For SrHfP2 (R-3m) I look for the pressure that brings the mean nearest-neighbour distance to 2.7656 Å within 0.0010 Å. The runs are SevenNet-l3i5 calculations done in SevenNet 0.13.0. Only the settings 0, 0.5, 1, 1.5 and 2 GPa are open to calculation.

Beginning with 1 GPa, I get 2.7559 Å. So far the result is too low. It is known that pressure usually brings the atoms closer together. This points me to 0.5 GPa, and that run gives 2.7609 Å.

A straight line through the last two runs reaches the target at about 0.03 GPa. The nearest setting available is 0 GPa, which gives 2.7661 Å. This meets the target of 2.7656 Å within the tolerance, so no further run is needed.

All runs mentioned above appear in the following table in the order of their making.

| pressure (GPa) | mean nearest-neighbour distance (Å) |
|---|---|
| 1 | 2.7559 |
| 0.5 | 2.7609 |
| 0 | 2.7661 |